# Setting the band gap of BaMgTe2O7 (Ama2) through control of strain along [100] under uniaxial stress

For BaMgTe2O7 (Ama2), the strain along [100] under uniaxial stress is sought at which the band gap comes to 1.876 eV, with a tolerance of 0.005 eV. Each run uses PBE as implemented in GPAW. The available runs are restricted to the settings -3, -1.5, 0, +1.5 and +3 %.

A first calculation at 0 % gives 1.955 eV. The result lies above the target. To establish the direction, a second calculation is carried out at −1.5 %, which yields 1.976 eV.

Since the last step increased the distance to the target, the setting is changed to +3 %, on the opposite side. The result is 1.875 eV. The result agrees with the target of 1.876 eV within the tolerance, so no further run is needed. An interpolation between the runs gives about +2.96 % for exactly 1.876 eV.